**Minimum direct gap of crystals of space group P3m1: search for a target value**

Calculations with PBEsol+D3 in SIESTA were made, one candidate at a time, to find which of 13 crystals of space group P3m1 had a minimum direct gap of 1.1 eV within 0.1 eV. Earlier calculations had already given the formation energy of every candidate. These values are listed below.

| candidate | formation energy (eV/atom) |
|---|---|
| MgZn3Se2S2 | -0.898 |
| Zn4TeS3 | -0.709 |
| MgCd3Se2S2 | -0.807 |
| Ga4Te2SeS | -0.444 |
| Ga2TeSe | -0.428 |
| In4Se3S | -0.546 |
| Zn2SeS | -0.664 |
| Al2CS | -0.538 |
| GaIn3Se4 | -0.521 |
| CdPbI4 | -1.029 |
| CdHgSeS | -0.470 |
| Ga2In2Se3S | -0.557 |
| Mg2SeS | -1.375 |

For crystals of space group P3m1, a higher formation energy had mostly gone with a smaller minimum direct gap in earlier results, and this was used to decide which candidate to try.

For Ga4Te2SeS, the first candidate, the minimum direct gap came out as 0.2 eV. The value was below the target. A lower formation energy was needed, and Zn4TeS3, at -0.709 eV/atom, gave 0.4 eV. This was too low, so a crystal with a lower formation energy came next: MgZn3Se2S2, whose formation energy was -0.898 eV/atom. It gave 1.8 eV. A linear estimate from the last two results pointed to a formation energy of about -0.803 eV/atom. The nearest remaining candidate was MgCd3Se2S2 (-0.807 eV/atom), which gave 1.1 eV. The crystal sought had been found, after four runs.